This report tracks a search among 11 crystals that contain indium for a minimum direct gap of 3.18 eV within 0.10 eV, using LDA in VASP 6.6.1, one candidate per run.

The formation energy of each candidate is known from earlier calculations:

| candidate | formation energy (eV/atom) |
|---|---|
| AlGaIn2N4 (P-4m2) | -0.676 |
| GaIn2P3 (P3m1) | -0.251 |
| Al5InN6 (P4/mmm) | -1.238 |
| InSbSe3 (R3m) | -0.377 |
| Sc3AlIn2N6 (C2/m) | -1.326 |
| In4SeS3 (Pm) | -0.576 |
| Ga2InP3 (Cc) | -0.338 |
| In4Se3S (Pm) | -0.504 |
| Ga4InN5 (R3m) | -0.631 |
| InSe (R3m) | -0.476 |
| VInO4 (Cmcm) | -2.359 |

Earlier results show that for crystals that contain indium the formation energy and the minimum direct gap mostly move in opposite directions: a higher formation energy, a smaller minimum direct gap. The choice follows this rule.

We start with InSe. Its minimum direct gap comes out as 0.20 eV. Since the value is too low, we pick VInO4, whose formation energy is lower at -2.359 eV/atom. The result is 3.13 eV. This crystal fits the target within tolerance, so the search stops here.